The aim was to find the biaxial strain in the (001) plane at which the c-axis phonon-limited resistivity at 300 K of Ti2N (rutile) reached 14.9 μΩ cm, within 0.2 μΩ cm. Calculations with PBEsol in the unnamed plane-wave code were used. Runs were possible only at 0, +1.2, +2.4 and +3.6 %.

A first calculation at +1.2 % returned 13.4 μΩ cm. One run below the target left the direction open, so the next was made at +3.6 %. It gave 16.4 μΩ cm. The last two results, joined by a straight line, pointed to about +2.4 %. The nearest setting was +2.4 %, which gave 14.8 μΩ cm. This was within the tolerance, and the search for 14.9 μΩ cm ended after three runs.